The task is to find the biaxial strain in the (0001) plane that brings the mean nearest-neighbour distance of SiGePb2N4 (P3m1) to 1.9422 Å, within 0.0010 Å, with PBE+D3(BJ) calculations in VASP. Calculations are available only at -1, 0, +1 and +2 %.

Starting at +2 %, the result is 1.9452 Å. It is known that stretching a crystal usually moves its atoms apart. As the current value is too high, the next run uses +1 % and gives 1.9389 Å. Between the neighbouring settings +1 % and +2 % the value passes through the target of 1.9422 Å, but neither result is within the tolerance. Of the two, +2 % comes closest, with 1.9452 Å. Interpolating linearly, the target would be reached near +1.5 %.